## Finding the number of layers that gives ZrSe2 (CdI2 type) a chosen minimum direct gap

The question is at which number of layers the minimum direct gap of ZrSe2 (CdI2 type) reaches 1.787 eV, within 0.005 eV. Calculations with HSE06 in VASP answer it. The structures used here come from an earlier relaxation with PBE+D3(BJ). Only the settings 1, 2, 3 and 5 layers are available for runs.

The search starts at 2 layers. The value there is 1.827 eV. This is too high. One run does not show which way to go. A second run at 5 layers gives 1.785 eV. The result matches the target of 1.787 eV within the tolerance. The search stops after two runs.